At which strain along [1-100] under uniaxial stress does the volume per atom of LiBC (P6_3/mmc) reach 7.565 Å³, within 0.005 Å³? Calculations with PBEsol in VASP 6.6.1 answer this. Calculations are available only at the following settings: -0.5, 0, +0.5 and +1 %.

The search begins at 0 %, where the result is 7.533 Å³. The value so far is too low. Since stretching a crystal usually gives it more volume, the next setting should lie on the side this indicates, so we try +1 %. It gives 7.598 Å³. A linear estimate from the last two runs puts the target at about +0.49 %. The nearest setting we can use is +0.5 %, and it gives 7.566 Å³. The search therefore ends after three runs, since the result is within the tolerance.